For Li3VO4 (Pmn2_1), which biaxial strain in the (001) plane gives a minimum direct gap of 4.11 eV, within 0.01 eV? Each run is a PBEsol calculation in VASP. The set of possible settings is fixed. It consists of -0.75, 0, +0.75 and +1.5 %.

A first calculation at 0 % yields 4.07 eV. A second run is needed to find the direction, since the value is too low. At +0.75 % it gives 4.03 eV. By a linear estimate the target lies near -0.75 %. The nearest setting available is -0.75 %. Result: 4.11 eV. This lies within the tolerance. The search ends.